Among 12 crystals of space group P4/mmm that contain ruthenium, one is sought whose elastic constant C13 equals 166.63 GPa to within 3.00 GPa. Candidates are calculated in turn with PET-OMat-S, using UPET.

The table below gives, for each candidate, the formation energy obtained in earlier calculations.

```
candidate   formation energy (eV/atom)
Nb3AlRu2                         -0.19
Ta2NbRu3                         -0.28
Al6CoPtRu4                       -0.71
Ni9PtRu2                          0.07
Al7Cu2Ru5                        -0.57
HfTiRu4Si4                       -0.61
CoRu                              0.18
TaRhRu2                          -0.32
Ru6SiGe                           0.13
Ti3Ru2Mo                         -0.52
MnAlRu6                           0.01
TiGaRu2                          -0.58
```

Among crystals of space group P4/mmm that contain ruthenium, a higher formation energy has generally gone together with a higher elastic constant C13 in earlier results, and the search makes use of this.

For Ti3Ru2Mo, the first candidate, the calculation yields 125.91 GPa. A higher formation energy is called for, as the last value was too low. For Nb3AlRu2, with a formation energy of -0.19 eV/atom, the calculation gives 148.13 GPa. The last two results, joined by a straight line, suggest a formation energy of about 0.08 eV/atom. Among the candidates not yet calculated, Ni9PtRu2 (0.07 eV/atom) is closest. It gives 167.77 GPa. Since this result is within the tolerance, the crystal in question is the one looked for.